# Finding the pressure that gives Li4AgBr5 (I4/mmm) its desired lattice parameter c

At which pressure does the lattice parameter c of Li4AgBr5 (I4/mmm) reach 27.95 Å, within 0.03 Å? Calculations with PBE in ABINIT are used to answer this question. Calculations are available only at the following settings: 0, 0.5, 1 and 2 GPa.

An initial run is made at 0 GPa, and it gives 28.13 Å. It is well established that pressure usually shortens the lattice parameters. As the current result was too high, the setting 0.5 GPa was the sensible next choice, and it returned 27.94 Å. The result falls within the tolerance, which concludes the search. Interpolation suggests that the precise value of 27.95 Å lies at around 0.474 GPa.